Which of 14 crystals of three elements has a band gap of 1.30 eV, within 0.30 eV? The band gap is calculated with HSEsol in VASP 6.6.1, one candidate at a time. The structures used here come from an earlier relaxation with PBEsol. Known values of the mean atomic mass for the candidates are listed here.

| candidate | mean atomic mass (u) |
|---|---|
| HfPbO3 (cubic perovskite) | 86.74 |
| ZrSi2O6 (C222) | 27.04 |
| K4ZnAs2 (R-3m) | 53.09 |
| K8Se3S (Pm-3m) | 48.48 |
| KNbO3 (R3m) | 36.00 |
| SrZn2P2 (P-3m1) | 56.07 |
| LaScO3 (cubic perovskite) | 46.37 |
| Mg3ZnO4 (R-3m) | 25.29 |
| Li3PO4 (Pmn2_1) | 14.47 |
| HfTiO4 (P2/c) | 48.39 |
| NaBeAs (P6_3/mmc) | 35.64 |
| Si2Ge3Sn3 (Cm) | 78.77 |
| In3As2N (I-4m2) | 84.72 |
| CaClF (P4/nmm) | 31.51 |

Among crystals of three elements, a higher mean atomic mass mostly goes with a smaller band gap, as earlier results show. The search uses this to pick candidates.

1. We start with Li3PO4 and obtain 7.86 eV.
2. This is too high, so the next candidate has a higher mean atomic mass: Si2Ge3Sn3, at 78.77 u. It gives 0.23 eV.
3. The result is too low. With a lower mean atomic mass of 56.07 u, SrZn2P2 is next and gives 1.37 eV.

The search ends with SrZn2P2, whose value of 1.37 eV meets the target of 1.30 eV.